This entry records a search among 10 crystals that contain silicon for one with a density of 5.457 g/cm³, to within 0.300 g/cm³. Candidates are calculated one after another using PBE in SIESTA. For all candidates, the mean atomic mass is available in advance. The values are as follows.

```
candidate,mean atomic mass (u)
HfTi3Si8 (Imm2),45.6
ZrTi2MoSi4 (Pmmm),49.4
PtRuSiGe (Pm),99.2
TiSi3O8 (R3m),21.7
W2SiC (Pmm2),101.9
Mg3ZnSi2Ge2N8 (P1),28.2
SiC (Imm2),20.0
Si7C (Pm),26.1
Ni4SiGe3 (Pm),60.1
CoNi3Si8 (Pm-3m),38.3
```

The choice is guided by a trend seen in earlier results for crystals that contain silicon: where the mean atomic mass is higher, the density is mostly higher as well.

Starting with SiC, the result was 2.973 g/cm³. As the value is too low, the search moved to a higher mean atomic mass, choosing CoNi3Si8 (38.3 u). The calculation gave 4.771 g/cm³. The straight line through the two latest results met the target at a mean atomic mass of about 45.3 u, and HfTi3Si8, at 45.6 u, was the nearest candidate left. It gave 5.054 g/cm³. Drawing a straight line through the previous two results pointed to a mean atomic mass of about 56.0 u. Among those left, Ni4SiGe3 (60.1 u) was closest. Its result was 7.409 g/cm³. A linear estimate from the last two results placed the target at a mean atomic mass of about 48.1 u. The nearest candidate left was ZrTi2MoSi4 (49.4 u), which gave 5.260 g/cm³. This identifies the crystal in question, and no further candidates were examined.